Candidates among crystals that contain calcium with a prescribed elastic constant C11

Which of 11 crystals that contain calcium has an elastic constant C11 of 349 GPa, within 10 GPa? Candidates were calculated one after another with MACE-MPA-0 in MACE 0.3.16. Earlier calculations provide the formation energy for every candidate, as given below.

| candidate | structure | formation energy (eV/atom) |
|---|---|---|
| CaLi4HgSn2 | R-3m | -0.42 |
| BaCaNb2O6 | P4mm | -2.87 |
| CaLaTi2O6 | Fm-3m | -3.31 |
| SrCaNb2O6 | Fm-3m | -2.86 |
| Ba3CaN2O | P4/mmm | -1.00 |
| Ca3ZnO | Pm-3m | -1.28 |
| CaIn2SbP | P6_3mc | -0.48 |
| Ca8ZnCdO10 | R-3m | -2.73 |
| Ca2CuSbO4 | P4/mmm | -1.83 |
| Ca3ZrAs2C | P-6m2 | -0.50 |
| CaTa2Pb2 | P4/nmm | 0.62 |

Guided by earlier results for crystals that contain calcium, candidates were chosen on the basis that a higher formation energy mostly goes with a lower elastic constant C11 among them.

The first candidate, Ca2CuSbO4, gives an elastic constant C11 of 245 GPa.

With the value below the target, we turned to BaCaNb2O6, whose formation energy is lower at -2.87 eV/atom, giving 237 GPa.

Against the expected trend, BaCaNb2O6 moved the result further from the target. Since the formation energy does not account for everything, we continued. Next, CaLaTi2O6 was chosen for its lower formation energy of -3.31 eV/atom, since the previous value was too low. It yields 345 GPa.

No other candidates were needed, because this crystal meets the target of 349 GPa within the tolerance.